**Ionisation energy across sheets that contain oxygen: search for a target value**

The goal is an ionisation energy of 6.367 eV, with a tolerance of 0.200 eV. We go through 10 sheets that contain oxygen one at a time and calculate the ionisation energy with HSE06@PBE in GPAW. All calculations use structures relaxed beforehand with r2SCAN+D3(BJ). The following table lists the band gap for each candidate, taken from earlier calculations.

<table>
<tr><th>candidate</th><th>form</th><th>band gap (eV)</th></tr>
<tr><td>LuBiS2O</td><td>2 layers</td><td>0.92</td></tr>
<tr><td>AlClO</td><td>3 layers</td><td>7.46</td></tr>
<tr><td>AgBiCl2O</td><td>single layer</td><td>2.58</td></tr>
<tr><td>NbI2O</td><td>single layer</td><td>1.71</td></tr>
<tr><td>ZrMo2O8</td><td>single layer</td><td>5.10</td></tr>
<tr><td>SnO2</td><td>single layer</td><td>4.42</td></tr>
<tr><td>LaIO</td><td>2 layers</td><td>5.27</td></tr>
<tr><td>AsPO4</td><td>2 layers</td><td>6.13</td></tr>
<tr><td>Bi2BrClO2</td><td>2 layers</td><td>3.33</td></tr>
<tr><td>AgNO2</td><td>3 layers</td><td>2.35</td></tr>
</table>

Among sheets that contain oxygen, a larger band gap mostly goes with a higher ionisation energy, according to earlier results. The search uses this to choose among the candidates.

First, we calculate ZrMo2O8 and obtain 9.988 eV. Since the value is too high, the next choice is LuBiS2O, with a smaller band gap of 0.92 eV. The calculation returns 4.992 eV. A straight line through the last two results puts the target at a band gap of about 2.07 eV. Of the remaining candidates, AgNO2 comes nearest (2.35 eV) and gives 7.398 eV. We next calculate NbI2O, whose band gap of 1.71 eV lies nearest to the estimate of about 1.74 eV from a straight line through the last two results. It gives 5.509 eV. The search closes without a result after four runs. To reach 6.367 eV, the crystal needs band gap between 1.71 eV and 2.35 eV, according to the results so far and the search rule. The untried candidates all fall outside that range. Of the computed crystals, NbI2O gives the closest value, 5.509 eV.